**What strain along [010] under uniaxial stress gives Co5RuW2 (Amm2) the density we are after**

The aim here is to find the strain along [010] under uniaxial stress at which Co5RuW2 (Amm2) has a density of 13.229 g/cm³, give or take 0.020 g/cm³, using calculations with PET-OMat-S in UPET. Any answer has to come from a short list, since runs are available at -3, -1.5, 0, +1.5 and +3 % and nowhere in between.

We begin at 0 %, which yields 13.143 g/cm³. Because stretching a crystal usually lowers its density, a value that is too low points towards -1.5 %. Running that setting yields 13.242 g/cm³. That lies within the tolerance, and no further runs are needed. To hit 13.229 g/cm³ exactly, interpolation between the runs suggests a setting of about -1.30 %.